The task is to find the thickness of a film with (001) faces that brings the electron affinity of WPbS4 (I4_1/a) to 5.22 eV within 0.02 eV. To this end, calculations were performed with PBEsol in the unnamed code. It should be noted that results can be obtained only at 3.9, 7.8, 11.6 and 15.5 Å.

The initial run was made at 15.5 Å and produced 5.27 eV. The first run used the setting at one end of the range, and its value came out too high. That leaves only the settings on one side, so 11.6 Å is tried next. It gives 5.21 eV. This lies within the tolerance of the target, and the search is concluded after two runs.